The aim is to find the strain along [001] under uniaxial stress at which AlGa5As6 (Cm) has a volume per atom of 23.897 Å³ (tolerance 0.010 Å³). Calculations were run with SevenNet-0 in SevenNet 0.13.0. The available settings are limited to -0.8, 0, +0.8 and +1.6 %.

The search begins at 0 %, which yields 23.739 Å³. The current value is too low, and stretching a crystal usually gives it more volume. The search therefore continued with +0.8 %, which produced 23.819 Å³. On a straight-line estimate the target falls at about +1.58 %, so the next run is at the nearest setting, +1.6 %. It gives 23.899 Å³. That lies close enough to 23.897 Å³, and the search stops after three runs.